Question: which of 15 films with (11-20) faces has a surface energy of 0.59 J/m², within 0.06 J/m²? The surface energy is calculated for one candidate at a time, with PET-OMAD-S in UPET 0.3.1.

From previous calculations, the mean nearest-neighbour distance of each candidate is listed below.

| candidate | crystal structure | film | mean nearest-neighbour distance (Å) |
|---|---|---|---|
| Si5C(11-20) | P3m1 | 7.2 Å | 2.11 |
| SiGe2C(11-20) | P3m1 | 5.4 Å | 2.05 |
| AlBN2(11-20) | R3m | 7.1 Å | 1.59 |
| GeSnPb3C3(11-20) | P3m1 | 5.9 Å | 2.12 |
| HfMoN2(11-20) | P-6m2 | 6.0 Å | 2.09 |
| BaAgBi(11-20) | P6_3/mmc | 9.8 Å | 3.00 |
| AlIn4As5(11-20) | R3m | 4.3 Å | 2.54 |
| ScAl2P3(11-20) | P-6m2 | 7.2 Å | 2.42 |
| In3P2N(11-20) | P3m1 | 5.9 Å | 2.32 |
| GaAlAs2(11-20) | R3m | 4.0 Å | 2.41 |
| YInN2(11-20) | R-3m | 3.4 Å | 2.13 |
| GaAuTeSe(11-20) | R3m | 4.3 Å | 2.48 |
| Ba2N(11-20) | R-3m | 4.0 Å | 2.48 |
| CdHg4Te4Se(11-20) | R3m | 4.6 Å | 2.70 |
| ZnCdHgTe3(11-20) | P3m1 | 6.7 Å | 2.69 |

Choice of candidate uses a trend from earlier results: among films with (11-20) faces, those with a larger mean nearest-neighbour distance mostly have a lower surface energy. The first calculation, for GaAuTeSe(11-20), gives 0.08 J/m². The result is below target. Next comes YInN2(11-20), whose mean nearest-neighbour distance is smaller at 2.13 Å, and it gives 1.53 J/m². A straight line through the last two results puts the target at a mean nearest-neighbour distance of about 2.36 Å. Nearest among those left is In3P2N(11-20) (2.32 Å), which gives 0.66 J/m². Linear estimate: target at a mean nearest-neighbour distance near 2.34 Å. Of the remaining candidates, GaAlAs2(11-20) at 2.41 Å comes closest. Result: 0.62 J/m². This is the crystal that was looked for, so the search stops here.